**Finding the pressure at which ScInN2 (R-3m) reaches the wanted minimum direct gap**

Goal: the pressure at which the minimum direct gap of ScInN2 (R-3m) reaches 2.49 eV, within 0.02 eV. Calculations with PBE in FLEUR answer this. Calculations can be run at 0, 2, 4, 6 and 8 GPa and at no other settings.

Run 1 at 0 GPa gives 2.33 eV. Since the first run, at an extreme setting, came out too low, settings on only one side are left. Next: 4 GPa, giving 2.50 eV. This is within tolerance of the target, so the search ends. Interpolated between runs, exactly 2.49 eV corresponds to about 3.76 GPa.